Target: a mean nearest-neighbour distance of 1.9054 Å ± 0.0020 Å for Fe2CoNi3B6 (Amm2). The setting varied is biaxial strain in the (010) plane, and each run is a PBEsol calculation in VASP. The available settings are limited to -2.25, -1.5, -0.75 and 0 %.

Starting at 0 %, the value obtained is 1.9487 Å. The current value is too high, and stretching a crystal usually moves its atoms apart. The search therefore continued with -0.75 %, which produced 1.9341 Å. From a linear estimate the target should lie at roughly -2.22 %. The run is made at -2.25 %, the closest available setting, and returns 1.9053 Å. The result falls within the tolerance, which completes the search.

All of the runs described above are given in the following table, in the order in which they were made.

| strain (%) | mean nearest-neighbour distance (Å) |
|---|---|
| 0 | 1.9487 |
| -0.75 | 1.9341 |
| -2.25 | 1.9053 |